Crystals that contain lanthanum: which one has the wanted shear modulus

We look for a shear modulus of 22.22 GPa, within 1.00 GPa, among 12 crystals that contain lanthanum. One crystal is calculated at a time. The method is PET-OMAD-S, and the program is UPET.

For reference, the table gives the mean nearest-neighbour distance of all candidates. The numbers are from earlier calculations.

\begin{tabular}{lrr}
\hline
candidate & structure & mean nearest-neighbour distance (Å) \\
\hline
La3Y & Cu3Au type & 3.609 \\
SrLa & P4/mmm & 3.737 \\
La2ZnSi & Amm2 & 2.859 \\
LaGa2N3 & P-3m1 & 2.231 \\
La4PS3 & Pm-3m & 2.929 \\
La4PTe3 & Pm-3m & 3.147 \\
LiLa2Ag3 & R-3m & 2.966 \\
La4AsP3 & Pm-3m & 3.019 \\
LaAg3Si2 & P6/mmm & 2.725 \\
CsLaS2 & R-3m & 3.049 \\
LaLu2ScS6 & Pmn2\_1 & 2.613 \\
La2Sc2Si3 & P-6m2 & 2.676 \\
\hline
\end{tabular}

The choice of candidate relies on earlier results for crystals that contain lanthanum. In those results, the shear modulus is mostly lower where the mean nearest-neighbour distance is larger. First, CsLaS2 is calculated. It gives 17.47 GPa. The value is too low. The next crystal, LiLa2Ag3, has a smaller mean nearest-neighbour distance of 2.966 Å. The result is 33.45 GPa. The value exceeds the target. The search moves to a larger mean nearest-neighbour distance. La4AsP3 has 3.019 Å and gives 17.72 GPa. The search ends here without a match. Based on the results so far and the rule that guided the search, the wanted crystal should have a mean nearest-neighbour distance between 2.966 Å and 3.019 Å. None of the untried candidates falls in that range. The closest result was that of La4AsP3, at 17.72 GPa.